The elastic constant C11 of crystals with the rock-salt structure: a search for a wanted value

Using SIESTA with WC, we calculate the elastic constant C11 of 12 crystals with the rock-salt structure one at a time, until one reaches 180 GPa within 20 GPa.

The following table gives the mean nearest-neighbour distance for each candidate, as obtained in earlier calculations.

```
candidate  mean nearest-neighbour distance (Å)
CsH                                      3.131
NbC                                      2.232
ZrN                                      2.285
TiC                                      2.153
ZnTe                                     2.823
KH                                       2.810
CdS                                      2.698
ScS                                      2.576
FeTe                                     2.706
NiO                                      2.070
SnO                                      2.529
TiN                                      2.110
```

To choose among the candidates, we use a trend seen in earlier results for crystals with the rock-salt structure: those with a larger mean nearest-neighbour distance mostly show a lower elastic constant C11.

We start the search with CsH and obtain 27 GPa.

The result is below the target. We therefore choose a candidate with a smaller mean nearest-neighbour distance, namely ZnTe at 2.823 Å, and obtain 145 GPa.

A linear estimate gives a mean nearest-neighbour distance of about 2.732 Å. Among the remaining candidates, FeTe comes closest at 2.706 Å. It gives 178 GPa.

With 178 GPa, FeTe meets the target of 180 GPa. In total, three runs were needed.